### Dependence of the volume per atom of AgBr (rock salt) on share of Ag replaced by Li

At which share of Ag replaced by Li does the volume per atom of AgBr (rock salt) come to 22.5 Å³, within 0.1 Å³? This is determined from PBEsol calculations carried out in VASP 6.6.1. Within the present scheme, calculations are possible exclusively at 0, 25, 75 and 100 %.

Starting at 75 %, the calculation returns 21.2 Å³.

As the result is too low and its dependence on the setting is not yet known, a second run follows at 0 %, which yields 22.8 Å³.

From a linear estimate based on the last two runs, the target lies at about 14 %. The next run is therefore made at 25 %, the nearest available setting, and gives 22.5 Å³.

With this result inside the tolerance, the search ends.